For TaSnSe4 (single layer), the biaxial strain in its plane is to be found at which the mean nearest-neighbour distance equals 2.6283 Å within 0.0007 Å. Runs are made with PBE in GPAW 26.7.0. Calculations are available only at the settings -1, 0, +1 and +2 %.

Starting at 0 %, the calculation yields 2.6333 Å. Because stretching a crystal usually moves its atoms apart, a value that is too high indicates on which side the search should continue. Accordingly, -1 % is tried next, and 2.6285 Å is obtained. Agreement with the target within the tolerance is reached, and the search is closed, two runs having been made.